For HfV2H4 (I4_1/a), we look for the biaxial strain in the (100) plane at which the strain normal to the plane equals -0.922 % within 0.200 %. Each run uses PBE in VASP 6.6.1. The setting must come from the list -2, -1, +1 and +2 %, as these are the only values at which a run is possible.

The search opens with a run at -2 %. It yields 2.133 %.

So far the value is too high. Given that a crystal that is stretched in a plane usually gets thinner across it, the search turns to +1 %, where the calculation yields -1.025 %.

With this value inside the tolerance, the search stops. It takes two runs in all.